Mean nearest-neighbour distance of ScCu3Se3 (R-3) against biaxial strain in the (0001) plane, aiming for a target value

Runs with r2SCAN in VASP are used to pin down the biaxial strain in the (0001) plane at which the mean nearest-neighbour distance of ScCu3Se3 (R-3) equals 2.4429 Å, to within 0.0010 Å. Runs can only be done at -1.5, 0, +1.5 and +3 %. Nothing in between is available.

We begin at 0 %, which gives 2.4529 Å. -1.5 % was chosen next because stretching a crystal usually moves its atoms apart and the last value was too high. It comes out at 2.4430 Å. That is near enough to 2.4429 Å. Search finished after two runs.